At what number of layers does the electron affinity of ZrSe2 (CdI2 type) come to 5.30 eV? A result within 0.01 eV is accepted, and each run is made with r2SCAN in VASP 6.6.1. Prior to these calculations, each crystal structure was relaxed with PBE+D3(BJ). The settings at which a calculation may be performed are restricted to 1, 2, 3 and 4 layers.

The first run, at 2 layers, gives 5.26 eV. The value falls short of the target, but one run does not show which way to go. A further run at 4 layers is made, and 5.32 eV is obtained.

The target is bracketed by the runs at 2 layers and 4 layers. At 3 layers, which lies in between, a value of 5.30 eV is obtained. Since this lies within the tolerance, no further run is needed.